We determine the share of Te replaced by S at which WMoTe4 (single layer) has a band gap of 1.294 eV. The tolerance is 0.030 eV. Calculations use PBE as implemented in PySCF. Calculations are available only at 0, 25, 50, 75 and 100 %.

The first run, at 25 %, gives 1.160 eV. The result lies below the target. A second run at 75 % is needed to find the direction. It yields 1.460 eV.

A straight line through the last two runs reaches the target near 47 %. The nearest available setting is 50 %. It gives 1.277 eV. The target, 1.294 eV, is thus met within the tolerance. In total the search took three runs.